The task is to find, among 12 crystals of space group P-6m2, a crystal with a density of 9.76 g/cm³, to within 0.20 g/cm³, calculating one candidate at a time with PBE in VASP 6.6.1. We already know the mean atomic mass of all the candidates:

```
candidate  mean atomic mass (u)
Zr2B3                        43
Zr2Br3Cl                     76
Si2Sn                        58
TiC3                         21
ZnSe7                        77
ZnInO                        65
Hf3Si2F                     102
MgCd2S3                      58
Ga2GeO                       57
Lu2MnBr                     121
ZnBe2O3                      22
MoSi5                        39
```

For crystals of space group P-6m2, earlier results show that the mean atomic mass and the density mostly rise together, with a higher mean atomic mass going along with a higher density, and that guides the search.

The first candidate is Zr2B3, with a density of 5.42 g/cm³. We're below the target, so we pick Hf3Si2F, whose mean atomic mass of 102 u is higher. That gives 9.81 g/cm³. With that result, close to 9.76 g/cm³, this crystal is the one the search was looking for.